We want to find the strain along [010] under uniaxial stress at which TiTaNbN3 (Imm2) has a density of 9.73 g/cm³, within 0.01 g/cm³. The runs are done with r2SCAN in VASP. Keep in mind that calculations are available only at -0.5, 0, +0.5 and +1 %, so the answer has to be one of these settings.

The first run, at +0.5 %, gives 9.70 g/cm³.

So far the result is too low. Recall that stretching a crystal usually lowers its density. Following that, we try 0 % next and obtain 9.73 g/cm³. This meets the target of 9.73 g/cm³ within the tolerance, so no further runs are needed.